## Finding a crystal with a set band gap among crystals of four elements

The task was to find, among 10 crystals of four elements, one whose band gap was 0.977 eV within 0.200 eV. Candidates were calculated one at a time with GLLB-SC in GPAW. Structural relaxation had been done separately, with PBEsol.

Each candidate's mean atomic mass, known beforehand, is listed here.

| candidate | mean atomic mass (u) |
|---|---|
| ZrHf2TiO8 (Imm2) | 52.0 |
| Mg2Zn2Te3Se (Pm) | 80.1 |
| ScAl2GaO6 (R3) | 26.5 |
| MgCdSeS (P3m1) | 61.9 |
| Cs2Tl2I3Cl3 (R3m) | 116.2 |
| WMo2TeO12 (Cm) | 43.5 |
| Zr3Si2GeN8 (Pm) | 36.8 |
| Na2CdSnSe4 (C2/m) | 74.1 |
| HfAl2PbO6 (I-42m) | 53.6 |
| AlIn3AsP3 (Amm2) | 67.4 |

We relied on a trend seen earlier for crystals of four elements, where those with a higher mean atomic mass mostly had a smaller band gap. For the first candidate, Zr3Si2GeN8, the band gap came out as 3.337 eV. This was too high, so the next candidate had a higher mean atomic mass: AlIn3AsP3, at 67.4 u. It gave 1.898 eV. Following a straight line through the last two points to a mean atomic mass of about 87.0 u, we chose Mg2Zn2Te3Se (80.1 u). The result was 1.636 eV. A straight line through the last two results put the target at a mean atomic mass of about 112.0 u. Of those left, Cs2Tl2I3Cl3 came nearest, at 116.2 u, and gave 1.044 eV. This was the crystal the search had been looking for, found after four runs.